Finding the biaxial strain in the (10-10) plane that gives Si3N4 (P6_3/m) the wanted minimum direct gap

This entry searches for the biaxial strain in the (10-10) plane at which the minimum direct gap of Si3N4 (P6_3/m) is 4.105 eV, allowing 0.030 eV. PBEsol calculations in VASP supply the values. Runs are possible only at the following settings: -2, -1, 0, +1 and +2 %.

Starting at 0 %, the calculation gives 4.380 eV. Too high so far. Since a single run gives no direction, a second one follows at +2 %, with 4.099 eV. With this result inside the tolerance, the search is complete after two runs. Between the runs, an interpolation puts the exact value of 4.105 eV at about +1.96 %.